Among 10 crystals of space group I-4m2, which one has a density of 2.716 g/cm³, within 0.080 g/cm³? I find out with LDA calculations in ABINIT, one crystal at a time. The mean atomic mass is known for all candidates. The table below shows it.

\begin{tabular}{lr}
\hline
candidate & mean atomic mass (u) \\
\hline
In3AsP2 & 80 \\
Al2InSbP2 & 59 \\
Al3P2N & 26 \\
In3P2N & 70 \\
AlIn2AsP2 & 66 \\
AlB2AsP2 & 31 \\
In3As2P & 88 \\
Al2InP2N & 41 \\
Al2InN3 & 35 \\
In3SbAs2 & 103 \\
\hline
\end{tabular}

Among crystals of space group I-4m2, earlier results show that a higher mean atomic mass mostly comes with a higher density. So I use the mean atomic mass to decide which candidate to try. For In3AsP2, the first candidate, I get a density of 5.219 g/cm³. The result is above the target. I therefore choose Al3P2N, with a lower mean atomic mass of 26 u, and get 2.714 g/cm³. That fits 2.716 g/cm³ within the tolerance, and the search ends after two runs.